Calculations with PBEsol in VASP 6.6.1 were performed for one candidate at a time, to identify which of 12 crystals of space group Pmn2_1 has a mean nearest-neighbour distance of 1.98 Å within 0.02 Å. Known values of the mean atomic mass for the candidates are as follows.

\begin{tabular}{lr}
\hline
candidate & mean atomic mass (u) \\
\hline
RuSO & 50 \\
ZrTaSi2 & 82 \\
AlGaPN & 35 \\
Ru2SiGe & 76 \\
Cu3AsS4 & 49 \\
NiPtSiGe & 89 \\
ZrIr2MoSi2 & 105 \\
TiPdGe2 & 75 \\
LaLu2AlO6 & 61 \\
ZnNiAs2Te2 & 88 \\
ZrVSi2 & 50 \\
ZrPtGe2 & 108 \\
\hline
\end{tabular}

Among crystals of space group Pmn2_1, a higher mean atomic mass has mostly gone with a larger mean nearest-neighbour distance in earlier results, and the selection was made accordingly. The first candidate is ZrIr2MoSi2, with a mean nearest-neighbour distance of 2.49 Å. The value lies above the target. LaLu2AlO6, whose mean atomic mass is lower at 61 u, was calculated next and gives 1.99 Å. With this result within the tolerance, the search is complete. It required two runs.